Screening crystals of space group P4/mmm for a wanted density of states near the Fermi level

Using BLYP in Quantum ESPRESSO, we calculate the density of states near the Fermi level of 8 crystals of space group P4/mmm one by one until one comes within 0.009 states/eV per atom of 0.403 states/eV per atom. The crystal structures had been relaxed with PBE before these calculations. The table below gives the mean atomic mass of each candidate, which is known beforehand.

| candidate | mean atomic mass (u) |
|---|---|
| Sr2TiNbO6 | 41.20 |
| YGa5Co | 70.92 |
| BaSrTa2O6 | 68.28 |
| NiCu6Pt | 79.38 |
| AlRuBi2O6 | 64.20 |
| TiAlBi2O6 | 58.88 |
| TiCo6W | 73.16 |
| BaSrRu2O6 | 52.31 |

For crystals of space group P4/mmm, earlier results suggest that the mean atomic mass and the density of states near the Fermi level tend to rise together: a higher mean atomic mass mostly means a higher density of states near the Fermi level. That guides which candidate to try. Starting with Sr2TiNbO6, we get 0.210 states/eV per atom. That is too low, so we pick a crystal with a higher mean atomic mass next: BaSrRu2O6, whose mean atomic mass is 52.31 u. It gives 0.408 states/eV per atom. The result falls inside the tolerance, so this crystal is the one we were after.